# Density of states near the Fermi level of CrPt3 (Cu3Au type) as a function of share of Pt replaced by Pd

The question addressed here is at which share of Pt replaced by Pd the density of states near the Fermi level of CrPt3 (Cu3Au type) comes to 1.205 states/eV per atom within 0.008 states/eV per atom. Calculations with PBEsol in the unnamed code provide the answer. Calculations are available only at the settings 0, 33.3, 50, 83.3 and 100 %.

The first run, at 100 %, gives 1.242 states/eV per atom.
The value from the first run, made at the end of the available range, is too high. The search accordingly moves to the settings that remain on one side, beginning with 83.3 %, which gives 1.200 states/eV per atom.
The result therefore matches the target of 1.205 states/eV per atom within the tolerance, and no further runs are needed.